### Films with (11-20) faces that contain selenium with a prescribed ionisation energy

The question is which of 12 films with (11-20) faces that contain selenium has an ionisation energy of 4.4 eV, within 0.1 eV. The ionisation energy is calculated with PBE in VASP, one candidate at a time.

The table below lists the mean nearest-neighbour distance of every candidate, taken from earlier calculations.

```json
[
  {"candidate": "ZnCdTeSe(11-20)", "crystal structure": "P3m1", "film": "6.5 Å", "mean nearest-neighbour distance (Å)": 2.5373},
  {"candidate": "Cd5Se4S(11-20)", "crystal structure": "R3m", "film": "4.3 Å", "mean nearest-neighbour distance (Å)": 2.5698},
  {"candidate": "RbLuSe2(11-20)", "crystal structure": "R-3m", "film": "8.3 Å", "mean nearest-neighbour distance (Å)": 2.9002},
  {"candidate": "AgSnTeSe(11-20)", "crystal structure": "R3m", "film": "8.4 Å", "mean nearest-neighbour distance (Å)": 2.6885},
  {"candidate": "Cd3Te2Se(11-20)", "crystal structure": "P3m1", "film": "9.2 Å", "mean nearest-neighbour distance (Å)": 2.7297},
  {"candidate": "ZnCdSeS(11-20)", "crystal structure": "P3m1", "film": "4.1 Å", "mean nearest-neighbour distance (Å)": 2.3620},
  {"candidate": "MgZnSe2(11-20)", "crystal structure": "P3m1", "film": "8.3 Å", "mean nearest-neighbour distance (Å)": 2.4705},
  {"candidate": "TlBiSe2(11-20)", "crystal structure": "R-3m", "film": "8.6 Å", "mean nearest-neighbour distance (Å)": 2.8514},
  {"candidate": "MgCdSe2(11-20)", "crystal structure": "P3m1", "film": "4.3 Å", "mean nearest-neighbour distance (Å)": 2.5466},
  {"candidate": "Zn3TeSeS(11-20)", "crystal structure": "P3m1", "film": "4.1 Å", "mean nearest-neighbour distance (Å)": 2.3730},
  {"candidate": "Mg2SeS(11-20)", "crystal structure": "R3m", "film": "10.3 Å", "mean nearest-neighbour distance (Å)": 2.4643},
  {"candidate": "Hg2TeSe(11-20)", "crystal structure": "R3m", "film": "6.9 Å", "mean nearest-neighbour distance (Å)": 2.7080}
]
```

Among films with (11-20) faces that contain selenium, a larger mean nearest-neighbour distance has mostly come with a lower ionisation energy in earlier results, which guides the selection.

The search starts with Mg2SeS(11-20), which gives 6.1 eV. Since the result lies above the target, the next candidate should have a larger mean nearest-neighbour distance. The choice is RbLuSe2(11-20) (2.9002 Å), giving 4.4 eV. The search ends with RbLuSe2(11-20), whose value of 4.4 eV meets the target, after two runs.